The task here is to find, among 9 films that contain potassium, a crystal whose surface energy is 0.108 J/m² within 0.010 J/m². Each candidate is calculated in turn with PBE in VASP 6.6.1.

For each candidate, the mean nearest-neighbour distance is already known from earlier calculations, and we list it below.

```
candidate       crystal structure    film  mean nearest-neighbour distance (Å)
K3P(0001)                P6_3/mmc  20.3 Å                                 3.34
KTlI2(110)                 P4/mmm  15.3 Å                                 3.62
KNaCl2(11-20)                R-3m   6.4 Å                                 2.86
KI(110)                 CsCl type  12.3 Å                                 3.70
K2PtBr6(111)                Fm-3m  18.3 Å                                 2.75
K4NaCl5(11-20)               R-3m   6.6 Å                                 3.02
KLuS2(11-20)                 R-3m   4.0 Å                                 2.72
K2BrCl(110)                P4/mmm   9.8 Å                                 3.22
KCaCO3F(11-20)              P-6m2   5.2 Å                                 1.80
```

Earlier results for films that contain potassium show that those with a larger mean nearest-neighbour distance mostly have a lower surface energy. We use this to guide the choice among the candidates.

For K4NaCl5(11-20), the first candidate, the calculation yields 0.257 J/m². This is too high, so the next candidate should have a larger mean nearest-neighbour distance. We take KI(110), with a mean nearest-neighbour distance of 3.70 Å, and obtain 0.118 J/m². The result agrees with the target within the tolerance, so the search ends with this crystal.